Problem: find the biaxial strain in the (001) plane for which the calculated minimum direct gap of Al4As3P (Pmm2) lies within 0.01 eV of 1.42 eV. Method: PBE, in SIESTA. Before these calculations, the structures were relaxed with a different method, r2SCAN. Only the following settings are available for runs: 0, +0.75, +1.5 and +2.25 %.

At 0 %, the starting point, the result is 1.45 eV.

The result at the extreme setting exceeds the target, which leaves settings on a single side. Of these, +1.5 % is the next to run, and it returns 1.35 eV.

From a straight line through the last two points we estimate +0.45 %. The closest setting available is +0.75 %, giving 1.42 eV.

This result is close enough to the target of 1.42 eV, and we stop here after three runs.